The question is at which thickness of a film with (110) faces the ionisation energy of CuI (zinc blende) comes to 4.631 eV, within 0.003 eV. It is settled by PBEsol calculations run in the unnamed code. Possible settings: 6.3, 10.6, 14.8 and 19 Å only.

Starting at 19 Å: 4.609 eV. First run at an end of the range: too low. Remaining settings all lie on one side, and 14.8 Å is next, with 4.622 eV. Moving further in the same direction, to 6.3 Å, gives 4.827 eV. The target lies between the results at 6.3 Å and 14.8 Å, so the next run is at 10.6 Å, between them. It gives 4.629 eV. The run at 10.6 Å gives 4.629 eV, which meets the target. Total: four runs.